**Tuning the mean nearest-neighbour distance of TiSeS (single layer) by biaxial strain in its plane**

For TiSeS (single layer), the biaxial strain in its plane is sought at which the mean nearest-neighbour distance equals 2.4612 Å to within 0.0020 Å. The runs are done with PBE in VASP. The available settings are limited to -2.4, -1.2, 0, +1.2 and +2.4 %.

The search starts at 0 %, which gives 2.4690 Å. It is known that stretching a crystal usually moves its atoms apart. The value so far being too high, -1.2 % was chosen next and gave 2.4609 Å. This is within the tolerance. The search ends after two runs.